## Zr2TiPdSi4 (Pm): choosing the biaxial strain in the (010) plane to obtain a given in-plane stress

The question is at which biaxial strain in the (010) plane the in-plane stress of Zr2TiPdSi4 (Pm) reaches -5.9 GPa, to within 0.5 GPa. Calculations with UPET 0.3.1 at the PET-OMAD-S level are used to answer it. Calculations are, however, available only at -2.4, -1.2, +1.2 and +2.4 %, so the answer must be drawn from these settings alone.

We begin at -1.2 %, which gives -2.8 GPa. -2.4 % is the setting taken next. The reasoning is straightforward: the value is at present too high, and more stretching needs more tensile stress. At -2.4 % the calculation gives -5.6 GPa. This agrees with the target of -5.9 GPa to within the tolerance, and the search ends after two runs.